### A wanted minimum direct gap within a set of crystals that contain gallium

We have 15 crystals that contain gallium and want one with a minimum direct gap of 5.2 eV, give or take 0.2 eV. The minimum direct gap is calculated with TASK, using VASP 6.6.1, for one crystal at a time. Before these calculations, the structures had been relaxed with HSE06, which is not the method used for the values here.

The mean atomic mass of all candidates is known beforehand and is given in the table.

```
candidate	structure	mean atomic mass (u)
AlGaIn2N4	Cmmm	48
GaInCu2S4	I-4	55
Ba2NbGaO6	P4/mmm	53
Ga3AsN2	Cmc2_1	52
GaHO2	Pnma	26
AlGa4InN6	Cmmm	42
GaCuS2	R-3m	49
GaCuSe2	R-3m	73
KGaO2	R-3m	35
Ga3SbN2	Cmc2_1	60
GaAsO3	R3m	39
Al4GaAsP4	Cm	38
SrAlGaSe4	P4/nbm	71
GaSiO3	P-31m	29
LiGaO2	R-3m	27
```

Earlier results for crystals that contain gallium suggest a trend: a higher mean atomic mass usually comes with a smaller minimum direct gap. The choice of candidates follows this trend. The search starts at GaHO2, and the minimum direct gap we obtain is 5.6 eV. That is too high, so we turn to a crystal with a higher mean atomic mass: LiGaO2, with 27 u. It gives 5.2 eV. So this crystal fits the target within the tolerance, and we stop here.